Target: a mean nearest-neighbour distance of 2.5971 Å for AuGe4 (Ccce), within 0.0010 Å. Variable: biaxial strain in the (010) plane. Method: PET-MAD-S 1.6 in UPET. Runs are available only at -1.2, 0, +1.2 and +2.4 %.

First run, at +1.2 %: 2.6046 Å.

Stretching a crystal usually moves its atoms apart. With the value too high, the next run uses −1.2 % and gives 2.5876 Å.

A straight line through the last two runs reaches the target at about +0.1 %. The nearest available setting, 0 %, gives 2.5965 Å.

The result lies within tolerance. Total: three runs.